## Finding a crystal with a given density of states near the Fermi level among crystals that contain tantalum

We have 10 crystals that contain tantalum. We look for one with a density of states near the Fermi level of 0.57 states/eV per atom, within 0.01 states/eV per atom. Each candidate is calculated separately with LDA, using GPAW. The crystal structures were relaxed beforehand with rev-vdW-DF2.

The table lists the known mean atomic mass of each candidate.

| candidate | structure | mean atomic mass (u) |
|---|---|---|
| HfTaSe2S2 | P-6m2 | 96.9 |
| TaMoSnSe6 | P3m1 | 96.6 |
| TaFeTe4 | P-6m2 | 124.5 |
| Ta2Ge2SnC | P3m1 | 106.3 |
| TaMoSe4 | P2/m | 98.8 |
| TaFeS4 | P-6m2 | 60.8 |
| TaPtSe4 | P2/m | 115.3 |
| TaInPI | P3m1 | 113.4 |
| TaWSe3S | P3m1 | 105.6 |
| TaSi4Ge2C3 | P3m1 | 47.5 |

To choose, we look at earlier results for crystals that contain tantalum. There, a higher density of states near the Fermi level mostly goes with a higher mean atomic mass. We start with Ta2Ge2SnC. The result is 0.53 states/eV per atom. This is too low. So we pick a crystal with a higher mean atomic mass: TaInPI, with 113.4 u. It gives 0.57 states/eV per atom. This crystal is the one we were looking for.